### Candidate search for a given ionisation energy among films that contain silicon

Among 13 films that contain silicon, one with an ionisation energy of 5.605 eV ± 0.100 eV is sought. Each candidate is calculated in turn, using PBEsol in VASP 6.6.1. Mean nearest-neighbour distance from earlier calculations, by candidate:

| candidate | crystal structure | film | mean nearest-neighbour distance (Å) |
|---|---|---|---|
| MgSiP2(110) | I-42d | 4.1 Å | 2.234 |
| ZnSiN2(11-20) | R-3m | 5.6 Å | 1.828 |
| Al4SiO8(001) | C2/m | 22.1 Å | 1.769 |
| Si15Sb2N18(0001) | – | 7 Å, Sb at the surface | 1.794 |
| Ca2Si2As3Br3(010) | Cm | 4.1 Å | 2.440 |
| NbSiC2(11-20) | R3m | 6.4 Å | 1.887 |
| Si2N2O(110) | Cmc2_1 | 4.7 Å | 1.638 |
| TiSiO4(010) | Cmmm | 9.5 Å | 1.821 |
| MgSiO3(11-20) | R3c | 7.3 Å | 1.737 |
| ZnSiO3(100) | C2/m | 11.8 Å | 1.812 |
| SiGeO4(001) | P-42_1m | 16.7 Å | 1.797 |
| HfSiSe(100) | P4/nmm | 7.2 Å | 2.595 |
| ZrSiO4(110) | I4_1/amd | 4.7 Å | 1.731 |

The choice relies on earlier results for films that contain silicon: where the mean nearest-neighbour distance is larger, the ionisation energy is mostly lower.

First candidate: MgSiO3(11-20). Its ionisation energy is 6.816 eV.

Above target. MgSiP2(110), whose mean nearest-neighbour distance is larger at 2.234 Å, gives 5.637 eV.

This crystal matches the target of 5.605 eV. The search ends after two runs.